# A search among crystals of three elements for a chosen transverse speed of sound

This search aimed to find, among 11 crystals of three elements, one whose transverse speed of sound came within 0.070 km/s of 3.286 km/s. Each candidate was calculated in turn with PBE+D3 using SIESTA. The mean atomic mass of each candidate was already known and is listed in the following table.

```
candidate,structure,mean atomic mass (u)
Al3GaSb4,P-43m,80
LiBiO3,R-3c,53
GaInP2,P-4m2,62
Ga4As3P,P-43m,67
Cd2SeS,R3m,84
AlInAs2,P-4m2,73
Cd2HgTe3,P3m1,135
KLi3Br4,Pm-3m,47
CaMgGe,half-Heusler,46
K3LiBr4,Pm-3m,55
LaAlO3,cubic perovskite,43
```

Among crystals of three elements, earlier results had shown that a higher mean atomic mass was mostly accompanied by a lower transverse speed of sound. I used this to choose the next candidate.

1. For the first candidate, KLi3Br4, the calculation gave a transverse speed of sound of 2.097 km/s.
2. This was too low, so a crystal with a lower mean atomic mass was tried next: LaAlO3, with a mean atomic mass of 43 u. It gave 4.612 km/s.
3. Since the result was too high, the next candidate was chosen with a higher mean atomic mass. This was CaMgGe (46 u), which gave 3.073 km/s.

No candidate was found to meet the requirement. From the computed values and the search rule, the mean atomic mass of the wanted crystal was expected to lie between 43 u and 46 u. None of the candidates not yet calculated fell there. The best result remained 3.073 km/s, obtained for CaMgGe, after three runs in total.